Which of 16 crystals that contain aluminium has an estimated Vickers hardness of 3.5 GPa, within 0.2 GPa? I calculate the estimated Vickers hardness with PET-OMAD-S in UPET 0.3.1, one candidate at a time. For each candidate, the formation energy is known from earlier calculations and is given here.

| candidate | formation energy (eV/atom) |
|---|---|
| AlIn2BSb4 (Cm) | 0.1731 |
| Al5SbAs2P2 (R3m) | -0.3872 |
| Al4Sb3As (P-43m) | -0.1793 |
| Al2GaInSb4 (P-42m) | -0.0994 |
| Al3SbAs2 (P3m1) | -0.2965 |
| AlB2N3 (Cmc2_1) | -1.2583 |
| AlGa7As5P3 (Cm) | -0.3539 |
| AlGaAsN (P222_1) | -0.3934 |
| Al3In3As5P (P3m1) | -0.3014 |
| AlIn4N5 (R3m) | -0.2343 |
| Al7Sb4As3 (Cm) | -0.2310 |
| Al5GaInAs6P (Cm) | -0.3900 |
| AlIn3As4 (P-43m) | -0.2473 |
| Al4Ga2Sb3As3 (Cm) | -0.2329 |
| Al2PN (Pmn2_1) | -0.7830 |
| Al2In3Sb3As2 (R3m) | -0.1224 |

For crystals that contain aluminium, earlier results suggest that the estimated Vickers hardness is mostly lower where the formation energy is higher. I let this guide the search.

The first candidate is Al5SbAs2P2. Its estimated Vickers hardness comes out as 5.1 GPa. The result lies above the target. Next I take Al3SbAs2, with a higher formation energy of -0.2965 eV/atom, and obtain 4.9 GPa. Since the value is too high, I choose a crystal with a higher formation energy, namely Al7Sb4As3 at -0.2310 eV/atom. Its result is 4.7 GPa. Too high, so the next candidate should have a higher formation energy. I pick Al4Sb3As, with -0.1793 eV/atom, which gives 4.6 GPa. To bring the value down, I go to a crystal with a higher formation energy: Al2In3Sb3As2 (-0.1224 eV/atom). It gives 3.5 GPa. This crystal meets the requirement, so no further candidates need to be checked.